For PbF2 (fluorite), the aim is a Debye temperature of 203 K, within 2 K, and the quantity to be varied is the pressure. The calculations were carried out at the PBEsol level in Quantum ESPRESSO. Calculations are, however, available only at 0, 5, 10, 15 and 20 GPa, so the answer must be drawn from these settings alone.

We begin at 10 GPa, which gives 217 K. To learn how the value responds, a second calculation is carried out at 5 GPa, the first having come out too high. It yields 225 K. A straight line through the last two runs reaches the target at about 18.8 GPa. The nearest available setting is 20 GPa, which gives 187 K. A linear estimate from the last two points places the target near 13.7 GPa, so the next run is at 15 GPa, the closest setting available. It gives 203 K. This falls within the tolerance, and the search concludes after four runs.

The table that follows sets out all of these runs in the sequence in which they were performed.

```
pressure (GPa)  elastic Debye temperature (K)
10                                        217
5                                         225
20                                        187
15                                        203
```